Using PBEsol in GPAW, we look for the pressure at which the density of CaMgSO (R3m) equals 3.200 g/cm³ to within 0.010 g/cm³. Keep in mind that calculations are available only at 0, 2.5, 5 and 7.5 GPa, so the answer has to be one of these settings.

We start at 5 GPa and obtain 3.169 g/cm³.

So far the result is too low. Recall that pressure raises the density. Following that, we try 7.5 GPa next and obtain 3.240 g/cm³. Between 5 GPa and 7.5 GPa there is no further setting to try, and neither of them is within the tolerance of the target, which lies between their results. The best we can report is 5 GPa, giving 3.169 g/cm³. If we draw a straight line between the two results, it crosses 3.200 g/cm³ near 6.1 GPa.